The question here is which pressure brings the lattice parameter c of Zn3AlInO6 (R3m) to 41.4562 Å, within 0.0300 Å. We answer it with PBEsol calculations in VASP. Only 0, 3, 6 and 9 GPa are available as settings for the runs.

At 0 GPa, the first calculation comes out at 41.7084 Å. With the current value too high, we can use a simple physical fact. Pressure usually shortens the lattice parameters. Following this, the search moves to 6 GPa and obtains 41.2501 Å. A linear estimate from the last two runs points to about 3.3 GPa. The nearest setting we can use is 3 GPa, and it gives 41.4420 Å. This meets the target of 41.4562 Å within the tolerance, so no further runs are needed. In all, the search took three runs.